Calculations with PBEsol in VASP are used to determine the pressure at which TiNi2RuSi8 (Cmmm) has a lattice parameter a of 6.81 Å, within 0.01 Å. Calculations are available only at 0, 4, 8, 12 and 16 GPa, so the question can be answered only for these settings.

The search begins at 0 GPa, where the result is 7.02 Å.
It is known that pressure usually shortens the lattice parameters. With the current value too high, the search therefore continues at 4 GPa, where the result is 6.95 Å.
A straight line through the last two runs reaches the target at about 12.0 GPa. The nearest available setting is 12 GPa, which gives 6.81 Å.
With 6.81 Å at 12 GPa, the target of 6.81 Å is met, and three runs were needed.